# Pressure as a control on the lattice parameter a of InSb (zinc blende)

Using PBE in CP2K, the pressure is varied until the lattice parameter a of InSb (zinc blende) lies within 0.02 Å of 6.32 Å. Only the settings 0, 2, 4, 6 and 8 GPa were available for the runs.

With the setting at 2 GPa, the first result is 6.54 Å.

It is known that pressure usually shortens the lattice parameters. With the current value too high, this points to 6 GPa, and the result there is 6.39 Å.

According to a straight line through the two latest runs, the target should be met near 7.9 GPa. The nearest setting, 8 GPa, gives 6.32 Å.

With this value inside the tolerance, the search stops after three runs.